Calculations with PBEsol, performed in VASP, are used to locate the strain along [11-20] under uniaxial stress at which Sc6NiTe2 (P-62m) has a volume per atom of 20.86 Å³, within 0.01 Å³. Within this study, a crystal can be computed at -2.4, -1.6, -0.8 and 0 % only.

A first calculation at -0.8 % yields 20.90 Å³.
It is well established that stretching a crystal usually gives it more volume. As the current result was too high, the setting -2.4 % was the sensible next choice, and it returned 20.80 Å³.
On a linear estimate from the last two runs, the target lies near -1.44 %. The nearest setting on offer is -1.6 %, with a result of 20.86 Å³.
This meets the target within the tolerance, and three runs were needed in all.